### Setting the strain normal to the plane of Ni3IrSi4 (Pm) by adjusting the biaxial strain in the (010) plane

At which biaxial strain in the (010) plane does the strain normal to the plane of Ni3IrSi4 (Pm) come to −2.582 %, within 0.200 %? This is determined here with PBEsol calculations carried out in VASP. Runs can be carried out only at -1.5, -0.75, +0.75 and +1.5 %, so the answer has to be found among these settings.

The initial run is made at +0.75 % and gives −1.218 %.

So far the value is too high. Since a crystal that is stretched in a plane usually gets thinner across it, the next setting should lie on the side that corrects this, and +1.5 % was chosen. It gave −2.446 %.

This result lies close enough to the target, so no further runs are needed.